Which of 11 crystals of space group Cmmm has a density of 4.8 g/cm³, to within 0.1 g/cm³? To answer this, the density is calculated for one candidate at a time, with vdW-DF in SIESTA.

The table below gives the mean atomic mass of each candidate, which is known in advance.

| candidate | mean atomic mass (u) |
|---|---|
| TiSiO4 | 23.32 |
| ZrHf2VO8 | 52.26 |
| Ba2SrZrTi2O9 | 46.22 |
| Ba2SrHfTi2O9 | 52.03 |
| Ta2O5 | 63.13 |
| ZrTiO4 | 33.85 |
| Ba2SrTi2SnO9 | 48.05 |
| Ta2Se5 | 108.11 |
| HfSiO4 | 45.10 |
| HfSnO4 | 60.20 |
| Hf4C3O | 95.75 |

The choice is guided by earlier results for crystals of space group Cmmm, in which those with a higher mean atomic mass mostly have a higher density as well. For the first candidate, Hf4C3O, the density comes out at 12.4 g/cm³. Since the value exceeds the target, the next candidate should have a lower mean atomic mass. This is TiSiO4, at 23.32 u, which yields 4.0 g/cm³. Assuming a straight line through the last two results gives an estimated mean atomic mass of 30.22 u. Of the candidates still open, ZrTiO4, with 33.85 u, is closest. It gives 4.6 g/cm³. The last two results, taken on a straight line, point to a mean atomic mass of about 37.36 u. We therefore take HfSiO4, whose mean atomic mass of 45.10 u is nearest, and obtain 7.0 g/cm³. This brings the search to a close after four runs. The target was 4.8 g/cm³, and the results indicate that the wanted crystal should have a mean atomic mass between 33.85 u and 45.10 u. Since no untried candidate lies between these values, nothing further is computed. The best approach came from ZrTiO4, at 4.6 g/cm³.